**Finding the biaxial strain in the (0001) plane that gives MoS2 (P6_3/mmc) a set effective hole mass**

LDA calculations in CP2K are used to find the biaxial strain in the (0001) plane at which MoS2 (P6_3/mmc) has an effective hole mass of 0.751 mₑ, to within 0.010 mₑ. The available settings are -3, -2, -1 and 0 %, and no runs can be made at other values.

At −3 % the calculation gives 0.850 mₑ. The first run used a setting at one end of the available range, and its value came out too high. Only settings on one side remain, so the next run uses −1 %. It gives 0.717 mₑ.

The results at −3 % and −1 % lie on either side of the target. −2 % lies between them and gives 0.778 mₑ. The search ends without a match. −2 % and −1 % are neighbours among the available settings, and their results bracket 0.751 mₑ without either falling within the tolerance. Closest is −2 %, with 0.778 mₑ. Linear interpolation puts the target at about −1.6 %.

Each run from the text above is listed below in the sequence in which it was done.

```
strain (%)  hole mass (mₑ)
−3                   0.850
−1                   0.717
−2                   0.778
```